## Screening crystals that contain aluminium for a wanted band gap

Goal: a band gap of 3.3 eV ± 0.1 eV among 11 crystals that contain aluminium. Candidates are calculated one by one (PBEsol, Quantum ESPRESSO 7.5). Mean nearest-neighbour distance for each candidate, from earlier calculations:

```
candidate	mean nearest-neighbour distance (Å)
Al3InO6 (R3)	1.90
Al3Sb2N (P3m1)	2.27
Sr4Al6O13 (I-43m)	1.91
Ti4Al2CO (P-3m1)	2.26
AlIn4As5 (I-4m2)	2.59
Al2GaInS6 (Pm)	2.26
YSc2Al2N5 (R-3m)	2.17
Al3In2As4P (Imm2)	2.47
AlGa3As2P2 (Cmm2)	2.39
GaAlSb2 (P2/m)	2.59
TiAl2Mo3C2 (P3m1)	2.26
```

For crystals that contain aluminium, earlier results link a larger mean nearest-neighbour distance mostly to a smaller band gap. The next candidate is picked accordingly.

For Al2GaInS6, tried first, the band gap comes out at 1.4 eV. Too low. Next is Sr4Al6O13, whose mean nearest-neighbour distance is smaller (1.91 Å). Result: 3.4 eV. This matches 3.3 eV within the tolerance, so this crystal is the one looked for.